The aim was to find, among 12 crystals of space group P6_3/mmc, one whose density is 14.2 g/cm³ to within 0.4 g/cm³, calculating candidates one after another with optPBE-vdW in VASP 6.6.1.

For each candidate the mean atomic mass was known beforehand, as the table shows.

```
candidate  mean atomic mass (u)
TiAlMo2C2                    48
Au3Sn                       177
ZrHfN2                       74
Ni3Sn                        74
TiNb2AlC2                    47
Pt3Sn                       176
AlS                          30
TiTa2AlC2                    77
HfTaN2                       97
WS2                          83
Ti2AlC                       34
WTe2                        146
```

In earlier results for crystals of space group P6_3/mmc, the density was mostly higher where the mean atomic mass was higher. The search uses this as a guide.

Starting with Ni3Sn, we obtain 9.3 g/cm³.

As this falls short of the target, we moved to WTe2, a crystal with a higher mean atomic mass (146 u), which gives 9.0 g/cm³.

Against the rule of thumb, WTe2 took the value further from the target, which shows that the mean atomic mass alone does not decide the outcome. The search went on. Since the result is too low, we chose Au3Sn, whose mean atomic mass is higher at 177 u, and obtained 14.6 g/cm³.

The result falls within the tolerance, so this is the crystal the search was looking for.